To find which of 13 crystals of space group Amm2 reaches a mean nearest-neighbour distance of 1.919 Å (within 0.040 Å), candidates were run one by one with LDA in CP2K.

Already available for all candidates is the mean atomic mass, shown below.

```
candidate,mean atomic mass (u)
Al4P3N,26.9
Al3InN4,31.5
B2PN,16.7
Zr3TiN4O2,41.0
MnNi,56.8
Ti3Al4Mo3,53.9
AlB3Sb4,68.3
AlB3N4,14.4
Y4Mg2Ni2CuAg,69.3
Cd2Ag2AsPO8,48.2
AlB5P6,22.2
Al3B3PN5,17.9
InB5P3N3,25.3
```

For crystals of space group Amm2, earlier results link a higher mean atomic mass to a larger mean nearest-neighbour distance in most cases. The choice of candidates follows that trend.

Starting with AlB5P6 gives a mean nearest-neighbour distance of 1.871 Å.

Next, InB5P3N3, picked for its higher mean atomic mass of 25.3 u because the last value was too low. It returns 1.633 Å.

Contrary to the trend, InB5P3N3 moves the result away from the target. The search proceeds with mean atomic mass as a rough guide only. Since the result falls short, Al3InN4 is chosen for its higher mean atomic mass of 31.5 u. Result: 1.904 Å.

Target of 1.919 Å met. This crystal is the one the search was after.